We want to find the share of Cd replaced by Mg at which Cd (hcp) has a density of 4.1 g/cm³, allowing 0.4 g/cm³ either way. Each run is a calculation with PBEsol in VASP. Runs are available at 0, 16.7, 66.7, 83.3 and 100 % and at no other settings.

The first run, at 100 %, gives 1.8 g/cm³. The value from the first run, made at the end of the range, is too low. The remaining settings all lie on one side, so 66.7 % comes next. It yields 4.3 g/cm³. We are now close enough to the target of 4.1 g/cm³, and the search is complete after two runs. Exactly 4.1 g/cm³ would come at roughly 69.4 %, as interpolation between the runs shows.